The task: find the biaxial strain in the (001) plane at which V3Si (Pm-3n) has a density of 5.750 g/cm³, give or take 0.010 g/cm³. Each trial is a PET-OMat-S calculation run in UPET 0.3.1. Keep in mind that results can be obtained for 0, +1, +2 and +3 % only, so those are the settings we can check.

The first run, at +3 %, gives 5.615 g/cm³. The value so far is too low. Since stretching a crystal usually lowers its density, the next setting should be +1 %. It gives 5.732 g/cm³. The last step went the right way but not far enough, so we go further to 0 %. This gives 5.780 g/cm³. Neither 0 % nor +1 % gives a result within the tolerance, although the target of 5.750 g/cm³ lies between them and they are neighbouring settings. The nearer one is +1 %, at 5.732 g/cm³. If we join the two results with a straight line, the target is reached at about +0.6 %.